Finding the strain along [001] under uniaxial stress that gives Si2Ge3Sn (I-4m2) the wanted transverse strain

I looked for the strain along [001] under uniaxial stress at which Si2Ge3Sn (I-4m2) has a transverse strain of 0.33 %, allowing 0.03 % either way, using PBEsol in VASP. The calculations can only be carried out at -1, -0.5, +0.5 and +1 %, so the answer is limited to these settings.

At -0.5 %, the first calculation gave 0.16 %. It is known that a crystal that is stretched in one direction usually shrinks across it. As the value was too low, the next run used -1 %, and the result was 0.31 %. As this is within the tolerance, no further runs were needed. The search took two runs in total.